# Selection from crystals that contain sulfur on the basis of density

The task is to find which of 13 crystals that contain sulfur has a density of 4.360 g/cm³, to within 0.100 g/cm³. The density is calculated for one candidate at a time with PBEsol in Quantum ESPRESSO.

Known values of mean atomic mass for the candidates are as follows.

| candidate | mean atomic mass (u) |
|---|---|
| ZnS (P6_3mc) | 48.72 |
| Al2SeS (Pmn2_1) | 41.25 |
| BaPbSO6 (F-43m) | 52.51 |
| LiBTeS (Pmm2) | 44.35 |
| TaAlS4 (I4_1md) | 56.03 |
| SnS (Cmcm) | 75.38 |
| Zn2SeS (Cm) | 60.45 |
| ZrHfS4 (P2_1/c) | 66.33 |
| NbS2 (I4_1/a) | 52.34 |
| CsSO2F (Pnma) | 43.19 |
| CdHg2S3 (P3m1) | 101.63 |
| Na3AsS3 (R3c) | 34.30 |
| MgCdTeS (P3m1) | 74.09 |

Among crystals that contain sulfur, a higher mean atomic mass has generally gone with a higher density in earlier results, and the search is steered accordingly.

The first calculation, for ZrHfS4, yields 5.082 g/cm³. Since the value is too high, the search moves to a lower mean atomic mass and takes TaAlS4 (56.03 u), which yields 4.784 g/cm³. The last two results, joined by a straight line, point to a mean atomic mass of about 41.37 u. Al2SeS, with 41.25 u, is the closest remaining candidate and gives 2.828 g/cm³. The straight line through the two latest results meets the target at a mean atomic mass of about 52.83 u. Among the remaining crystals BaPbSO6, with 52.51 u, is closest, and its result is 5.729 g/cm³. From the last two results, a linear estimate puts the target at a mean atomic mass of roughly 47.20 u. Among those left, ZnS is nearest with 48.72 u. It yielded 4.216 g/cm³. The value falls short of the target. We therefore moved to NbS2, whose mean atomic mass is higher at 52.34 u, and obtained 4.386 g/cm³. This crystal fits the target, and the search stops here.